This search looks for the thickness of a film with (100) faces at which the band gap of GaAlAs2 (P-4m2) comes to 0.803 eV, within 0.020 eV. Each run uses PBE in GPAW 26.7.0. Only the values 6.1, 10.2, 14.3 and 18.3 Å can be sampled in the calculations.

The search begins at 14.3 Å, which gives 0.851 eV.

The result is above the target. A single run cannot show the direction, so the next run is at 10.2 Å. It gives 0.808 eV. The result is within the tolerance, so the search stops. In total we made two runs.